Question: what biaxial strain in its plane gives Ge2BiSb3Te8 (single layer) a minimum direct gap of 0.515 eV, within 0.007 eV? Runs at several settings with r2SCAN in VASP answer it. The calculations are limited to 0, +0.75, +1.5 and +2.25 %, and no other settings are possible.

At 0 % the result is 0.642 eV.

Next run: +1.5 %, which gives 0.552 eV. It was chosen because the first run used a setting at one end of the range and gave too high a value, so all remaining candidates lie on one side.

A linear estimate through the two latest runs points to about +2.12 %. Taking the nearest setting, +2.25 %, we obtain 0.511 eV.

With this, the target 0.515 eV is met within the tolerance. The search is complete.